## Locating the strain along [100] under uniaxial stress at which Zr2Pb4Sb2O13 (Imm2) reaches a target density

We want to find the strain along [100] under uniaxial stress at which Zr2Pb4Sb2O13 (Imm2) has a density of 8.11 g/cm³, give or take 0.01 g/cm³. The runs use PBEsol in VASP. We can run the calculation at -3.6, -2.4, -1.2 and 0 %, and at no other setting.

The search begins at 0 %, with a result of 7.99 g/cm³. The result so far is too low, and stretching a crystal usually lowers its density. On that basis the search continues with -2.4 %, which returns 8.07 g/cm³. Following a straight line through the last two runs leads to roughly -3.6 %. The closest available setting, -3.6 %, yields 8.11 g/cm³. The result lies within the tolerance, which completes the search after three runs.

Below, the same runs are set out in a single table, in the order in which they were carried out.

<table>
<tr><th>strain (%)</th><th>density (g/cm³)</th></tr>
<tr><td>0</td><td>7.99</td></tr>
<tr><td>-2.4</td><td>8.07</td></tr>
<tr><td>-3.6</td><td>8.11</td></tr>
</table>